## Density among crystals that contain sulfur

Which of 12 crystals that contain sulfur has a density of 7.63 g/cm³, within 0.20 g/cm³? Candidates are calculated one by one with vdW-DF-cx in SIESTA 5.4.2.

Mean atomic mass, already available, per candidate:

| candidate | structure | mean atomic mass (u) |
|---|---|---|
| ReMoS4 | R3m | 68.40 |
| SnSeS | P2/m | 76.58 |
| Hg5SeS4 | R3m | 121.02 |
| Nb2S5 | I4/mmm | 49.44 |
| WS2 | R3m | 82.65 |
| SeS | C2 | 55.52 |
| FeNiP2S6 | C2 | 36.88 |
| ZrSeS | P6_3mc | 67.42 |
| HgPbS2 | Amm2 | 117.98 |
| CuC2S2N2 | P-1 | 25.67 |
| ZnAg2SnS4 | I-42m | 66.01 |
| TaCuS2 | P6_3mc | 77.15 |

Guide for the selection: in earlier results for crystals that contain sulfur, mean atomic masses and densities mostly rise together. Nb2S5 is run first and gives 2.43 g/cm³. This lies below the target. A crystal with a higher mean atomic mass is tried next: HgPbS2, at 117.98 u. The result is 8.16 g/cm³. This is too high, so a crystal with a lower mean atomic mass comes next: WS2, whose mean atomic mass is 82.65 u. It gives 7.77 g/cm³. Target met. This crystal ends the search after three runs.